Question: which of 12 crystals that contain aluminium has a minimum direct gap of 1.72 eV, within 0.10 eV? The minimum direct gap is calculated with rSCAN in VASP 6.6.1, one candidate at a time. A relaxation with PBE preceded these calculations.

The mean atomic mass is known for all of them. It is listed below.

```
candidate,mean atomic mass (u)
Al2In3BN6 (Cm),41.1
AlGa4P5 (I-4m2),46.1
InAlSb2 (R3m),96.3
AlSb (zinc blende),74.4
AlGa2InS6 (Cm),47.4
Al3InO6 (Pm),29.2
AlGaIn2As4 (Pm),78.3
LaAl2BiO6 (P-3m1),49.8
KAlH4 (I-4m2),11.7
AlIn4AsP4 (Imm2),68.5
AlGa4N5 (I-4m2),37.6
Al2Ga2SiO8 (C2/m),26.9
```

For crystals that contain aluminium, a higher mean atomic mass mostly goes with a smaller minimum direct gap. We use this to pick the next candidate. The search begins with InAlSb2, whose minimum direct gap is 0.60 eV. The value falls short. The choice moves to a lower mean atomic mass: AlSb, at 74.4 u. It gives 1.75 eV. This is the crystal that was sought.